We search 10 crystals of three elements for a band gap of 5.31 eV, within 0.10 eV, calculating one candidate at a time with WC in SIESTA 5.4.2. All structures were taken after a relaxation with PBEsol. The mean atomic mass of each candidate is already known and listed below.

\begin{tabular}{lrr}
\hline
candidate & structure & mean atomic mass (u) \\
\hline
FeWN2 & P6\_3/mmc & 67 \\
AlIn5P6 & P-4m2 & 66 \\
Mg3B2O6 & Pnnm & 17 \\
HfTi3O8 & Cm & 38 \\
HfSnO4 & P-4m2 & 60 \\
TaNb2C3 & Immm & 67 \\
MgGa2O4 & spinel & 33 \\
AgRu2W & Heusler & 123 \\
AlCoCu & I4mm & 50 \\
Si4Ge7Sn5 & P3m1 & 76 \\
\hline
\end{tabular}

The choice of candidate follows a pattern seen earlier for crystals of three elements. Where the mean atomic mass is higher, the band gap is mostly smaller. Starting with AlCoCu, we obtain a band gap of 0.00 eV. This is too low, so a crystal with a lower mean atomic mass is next: Mg3B2O6, with 17 u. It gives 5.32 eV. With a value this close to the target of 5.31 eV, this crystal is the answer, found after two runs.